## Identification of a crystal with a specified bulk modulus among crystals of four elements

For 10 crystals of four elements, the task is to find one whose bulk modulus equals 47.0 GPa within 1.0 GPa, by calculating the bulk modulus of single candidates in CP2K 2026.2 with PBE+D3(BJ). The following values of mean nearest-neighbour distance were taken from earlier calculations on the candidates.

```json
[
  {"candidate": "CsRbMg2Cl6 (P-6m2)", "mean nearest-neighbour distance (Å)": 2.73},
  {"candidate": "SrCaGe2O6 (P4/mmm)", "mean nearest-neighbour distance (Å)": 2.06},
  {"candidate": "GaInSbN (Pmm2)", "mean nearest-neighbour distance (Å)": 2.23},
  {"candidate": "ZnHgTeSe (R3m)", "mean nearest-neighbour distance (Å)": 2.56},
  {"candidate": "Ba2SrPbO (P4/mmm)", "mean nearest-neighbour distance (Å)": 2.91},
  {"candidate": "CdSnAsP (R3m)", "mean nearest-neighbour distance (Å)": 2.55},
  {"candidate": "AlInAsP (Pmm2)", "mean nearest-neighbour distance (Å)": 2.45},
  {"candidate": "AlGaIn2Sb4 (I-4)", "mean nearest-neighbour distance (Å)": 2.71},
  {"candidate": "BiSbTe2Se (P2/m)", "mean nearest-neighbour distance (Å)": 3.02},
  {"candidate": "Ga2In2Bi3As (R3m)", "mean nearest-neighbour distance (Å)": 2.73}
]
```

For crystals of four elements, earlier results indicate that the bulk modulus is mostly lower where the mean nearest-neighbour distance is larger. The candidates are chosen on this basis. The search begins with BiSbTe2Se, giving 39.3 GPa. To bring the value up, the next pick had a smaller mean nearest-neighbour distance. It was Ba2SrPbO, whose mean nearest-neighbour distance was 2.91 Å, and the result was 38.6 GPa. The value obtained for Ba2SrPbO runs counter to the rule of thumb, indicating that the mean nearest-neighbour distance is not all that matters. The search is therefore continued. As the last result is too low, CsRbMg2Cl6, with a smaller mean nearest-neighbour distance (2.73 Å), was calculated next and gave 17.3 GPa. Contrary to expectation, CsRbMg2Cl6 gave a result further from the target, so the mean nearest-neighbour distance cannot serve as the sole guide. Further candidates are considered. Being below the target, the result points to a smaller mean nearest-neighbour distance. For CdSnAsP (mean nearest-neighbour distance 2.55 Å), the calculation gave 52.4 GPa. A linear estimate from the last two points places the target near a mean nearest-neighbour distance of 2.58 Å. The closest remaining candidate is ZnHgTeSe, at 2.56 Å, which yielded 46.5 GPa. The value falls within the tolerance, so the search was stopped at this crystal.